The biaxial strain in the (001) plane is varied until the strain normal to the plane of TiAlNi2 (Heusler) lies within 0.200 % of 0.952 %. The strain normal to the plane is obtained with LAK in VASP 6.6.1. Only the settings -1.6, -0.8, +0.8 and +1.6 % are available for calculation.

Run 1 is at +0.8 % and gives -1.029 %. The search has so far given a value that is too low. We used the fact that a crystal that is stretched in a plane usually gets thinner across it to choose the next setting. That setting is -0.8 %. The result is 1.056 %.

This is within the tolerance. The search is complete. Interpolation between the runs puts exactly 0.952 % at about -0.720 %.